# Finding the thickness of a film with (110) faces that gives CaB6 (Pm-3m) its target mean nearest-neighbour distance

The question for CaB6 (Pm-3m) is at which thickness of a film with (110) faces its mean nearest-neighbour distance reaches 1.853 Å, within 0.001 Å. We are answering it with r2SCAN calculations in VASP. For now, the set of settings we can run is limited to 5.8, 8.8, 11.7 and 14.6 Å.

We started at 8.8 Å and got 1.851 Å.

That is too low, and one run doesn't tell us which way to go, so we tried 5.8 Å next. It gives 1.838 Å.

Since the last step went the wrong way, the next run is at 14.6 Å, on the other side. It comes out at 1.856 Å.

With the target somewhere between the runs at 8.8 Å and 14.6 Å, we picked 11.7 Å, which lies between them. It comes out at 1.853 Å.

With that inside the tolerance, we can stop. The search used four runs altogether.

Here are all the runs so far, in the order they were made.

```
thickness (Å)  mean nearest-neighbour distance (Å)
8.8                                          1.851
5.8                                          1.838
14.6                                         1.856
11.7                                         1.853
```